Selecting a crystal by estimated Vickers hardness from crystals of three elements

The question here is which of 8 crystals of three elements has an estimated Vickers hardness of 4.03 GPa, within 0.08 GPa. I calculated the estimated Vickers hardness for one candidate at a time with PET-OMat-S+D3(BJ) in UPET.

The formation energy of each candidate is known from earlier calculations and is listed in the following table.

| candidate | structure | formation energy (eV/atom) |
|---|---|---|
| In5As3P2 | C2 | -0.171 |
| Al3SbAs2 | P3m1 | -0.259 |
| AlGa4As5 | I-4 | -0.313 |
| Al3As2P | P6_3mc | -0.455 |
| Al2AsP | R3m | -0.487 |
| In8As5P3 | Pm | -0.168 |
| Ga5InAs6 | P3m1 | -0.249 |
| In3AsP2 | Imm2 | -0.177 |

In earlier results for crystals of three elements, those with a higher formation energy mostly had a lower estimated Vickers hardness. I relied on this when choosing the next candidate.

1. A first calculation for Al2AsP gave 6.43 GPa.
2. To bring the value down, I chose In8As5P3, whose formation energy is higher at -0.168 eV/atom. Its result was 4.05 GPa.

With this result inside the tolerance, this crystal is the one sought, found after two runs.